We now use the unnamed code and PBEsol to find out at what biaxial strain in the (010) plane the density of Al5In3Sb8 (Cm) comes to 4.654 g/cm³, allowing a tolerance of 0.010 g/cm³. Each calculation has to use one of the settings listed here: 0, +1, +2 and +3 %.

At 0 %, the first run comes out at 4.858 g/cm³. With the value currently too high, we can use the fact that stretching a crystal usually lowers its density. This points us to +2 %, which gives 4.727 g/cm³. The last two runs define a straight line, which crosses the target near +3.1 %. The closest setting on offer is +3 %. It gives 4.660 g/cm³. This lies within the tolerance, so the search is finished after three runs.

Here, in order, is the full list of runs that we have just worked through.

```
strain (%)  density (g/cm³)
0                     4.858
2                     4.727
3                     4.660
```